**Pressure needed for a target volume per atom in LaYAl2O6 (P4/mmm)**

Search over pressure for LaYAl2O6 (P4/mmm). Goal: volume per atom = 9.877 Å³ within 0.040 Å³. Runs: PBEsol, VASP 6.6.1. Runs are available only at 0, 5, 10 and 20 GPa.

Run 1, at 0 GPa: 10.333 Å³.

The result is too high, and pressure lowers the volume per atom. That points to 5 GPa, which was run next and gives 10.104 Å³.

From a linear fit to the last two runs, target near 10.0 GPa. Closest setting 10 GPa gives 9.898 Å³.

The result is close enough to 9.877 Å³. Search ends.

Table of runs, in the sequence in which they were carried out:

```
pressure (GPa),volume per atom (Å³)
0,10.333
5,10.104
10,9.898
```